# Searching crystals of two elements for a chosen longitudinal speed of sound

The search covers 14 crystals of two elements, looking for one with a longitudinal speed of sound of 3.687 km/s, within 0.100 km/s. Each candidate is calculated separately with PBE+D3(BJ) in CP2K. From earlier calculations, the mean nearest-neighbour distance of each candidate is already known:

| candidate | structure | mean nearest-neighbour distance (Å) |
|---|---|---|
| CdSe | wurtzite | 2.6605 |
| AlAs | Pa-3 | 2.4249 |
| BaCl2 | Pnma | 3.1365 |
| SnSe2 | Fd-3m | 2.7443 |
| CdTe | zinc blende | 2.8374 |
| CdS | NiAs type | 2.7418 |
| Ge3Pb | P3m1 | 2.5564 |
| ZnO | rock salt | 2.1536 |
| CdO | rock salt | 2.3742 |
| Li3Ag | I4/mmm | 2.7579 |
| SrAu2 | P6/mmm | 2.9440 |
| AlP | zinc blende | 2.3612 |
| SnAs | rock salt | 2.8790 |
| InAs | zinc blende | 2.6546 |

Among crystals of two elements, a larger mean nearest-neighbour distance has mostly gone with a lower longitudinal speed of sound in earlier results, and the search uses this to pick candidates.

We begin with ZnO. Its longitudinal speed of sound comes out as 6.239 km/s. Since the result is too high, the search turns to InAs, whose mean nearest-neighbour distance is larger at 2.6546 Å. Its result is 3.986 km/s. A straight-line estimate from the last two runs calls for a mean nearest-neighbour distance of around 2.7211 Å. Next comes CdS, the nearest remaining candidate at 2.7418 Å, which gives 4.058 km/s. Against the rule of thumb, CdS takes us further from the target. The mean nearest-neighbour distance is evidently not the only thing that counts, and the search continues. Since the result is too high, the search turns to CdTe, whose mean nearest-neighbour distance is larger at 2.8374 Å. Its result is 3.163 km/s. A straight line through the last two results puts the target at a mean nearest-neighbour distance of about 2.7814 Å. Of the crystals left, Li3Ag comes nearest, at 2.7579 Å, and gives 3.711 km/s. This crystal meets the target, and the search stops here.